Which of the crystals that contain hafnium has the band gap we are after

The question was which of 9 crystals that contain hafnium has a band gap of 0.65 eV, within 0.04 eV. I calculated the band gap one candidate at a time with optB88-vdW in Quantum ESPRESSO. For the geometries, I used structures relaxed with PBE+D3(BJ).

The table gives the mean atomic mass, known beforehand, for each candidate.

```
candidate          mean atomic mass (u)
HfSnP2I2 (Pm)                    102.16
ZrHfI2N2 (R3m)                    91.92
HfS2 (CdI2 type)                  80.87
ZrHfGe2O8 (Pmm2)                  45.25
HfPtS4 (P2/m)                     83.64
HfTeSe (P3m1)                    128.35
Hf3Se2S4 (P-3m1)                  91.29
HfTaSe4 (P2/m)                   112.55
HfTe2 (CdI2 type)                144.56
```

For crystals that contain hafnium, previous results suggest that the mean atomic mass and the band gap mostly move in opposite directions. Candidates with a higher mean atomic mass should therefore have a smaller band gap, and I chose on that basis.

I started with HfTeSe, which gave 0.00 eV. To bring the value up, I chose HfPtS4, with a lower mean atomic mass of 83.64 u, and it gave 0.66 eV. This one fits, and the search ended after two runs.